The question addressed here is what strain along [1-100] under uniaxial stress gives Al2O3 (R-3c) a volume per atom of 8.532 Å³, allowing a deviation of 0.010 Å³. It is answered by calculations with HSE06 in VASP. Calculations are available only at -1.5, 0, +1.5 and +3 %.

Starting at 0 %, the calculation returns 8.469 Å³. So far the value is too low. It is known that stretching a crystal usually gives it more volume. The search therefore continues with +3 %, and the result is 8.604 Å³. A linear estimate from the last two results places the target near +1.4 %, so the next run is made at +1.5 %, yielding 8.537 Å³. This result is close enough to the target, within the stated tolerance, and the search ends at this point.